The aim is to find which of 8 crystals that contain tantalum has a density of states near the Fermi level of 0.816 states/eV per atom, within 0.020 states/eV per atom. The density of states near the Fermi level is calculated with LAK in VASP 6.6.1, one candidate at a time.

The volume per atom of each candidate is known from earlier calculations:

| candidate | volume per atom (Å³) |
|---|---|
| TaRu2 (P6_422) | 15.9 |
| Ta2CrN3 (P-62m) | 11.1 |
| Ta4PtSnC4 (P3m1) | 16.3 |
| Hf2Ta2NbC5 (Imm2) | 11.9 |
| Ta2Si3Ge (Amm2) | 15.2 |
| TaNbRu2 (P4/mmm) | 16.6 |
| HfTa4C5 (C2/m) | 11.6 |
| TiTaNbN3 (Imm2) | 10.6 |

For crystals that contain tantalum, earlier results show volumes per atom and densities of states near the Fermi level rising together in most cases, and the choice of candidates follows this.

1. First, Ta2Si3Ge is calculated: 0.255 states/eV per atom.
2. To raise the result, TaNbRu2 is chosen for its larger volume per atom of 16.6 Å³. It gives 0.809 states/eV per atom.

This lies within tolerance, so this crystal is the one sought.